## Density of La2TiFeO6 (P4/mmm) as a function of pressure

Which pressure brings the density of La2TiFeO6 (P4/mmm) to 6.591 g/cm³? We accept results within 0.010 g/cm³. Each run is done with Quantum ESPRESSO 7.5 at the PBE level. Only the settings 0, 1.5, 3 and 6 GPa are available for runs.

The search begins at 0 GPa, with a result of 6.478 g/cm³.
The search stands at a value that is too low. It is known that pressure raises the density. Following that, the next setting is 3 GPa. It gives 6.595 g/cm³.
This matches 6.591 g/cm³ within the tolerance. No further runs are needed.